## A target Young's modulus among crystals that contain bromine

We have 9 crystals that contain bromine. We want one whose Young's modulus is 13.08 GPa, give or take 0.90 GPa. Candidates are calculated one by one with PBE in VASP 6.6.1. Below is the volume per atom for each candidate. These values come from earlier calculations.

```
candidate           structure  volume per atom (Å³)
CaMgAsBr                 Pmm2                33.488
RbGeBr3      cubic perovskite                34.536
Ag3IBr2                 P-3m1                26.307
CaCdAsBr                 Pmm2                36.534
Cu2IBr                 Pmc2_1                25.801
RbScPBr                   R3m                28.659
Cs3BrCl2                P-6m2                46.108
SrLi4Te2Br2            P4/mmm                30.094
Cu3I2Br                  Imm2                26.541
```

Among crystals that contain bromine, a larger volume per atom mostly goes with a lower Young's modulus. We use this to choose the next candidate. First up is RbGeBr3, with a result of 30.33 GPa. Too high. The next candidate should have a larger volume per atom. We take Cs3BrCl2 (46.108 Å³), which gives 13.14 GPa. Cs3BrCl2 gives 13.14 GPa, which meets the target of 13.08 GPa. That took two runs.